My question here is simple: what thickness of a film with (110) faces brings the minimum direct gap of CdS (zinc blende) to 1.909 eV, give or take 0.010 eV? To find out, I ran r2SCAN calculations in VASP. I could only run the calculations at 6.2, 8.2, 10.3 and 12.4 Å, so the answer has to come from those settings.

I started at 6.2 Å and got 2.156 eV. At the edge of the available range, the first setting gives a value above the target. The search is thus restricted to one side. Setting 10.3 Å is tried next and yields 1.982 eV. That step went the right way but not far enough, so I went further, to 12.4 Å. It gives 1.914 eV. This is within the tolerance, so the search is over.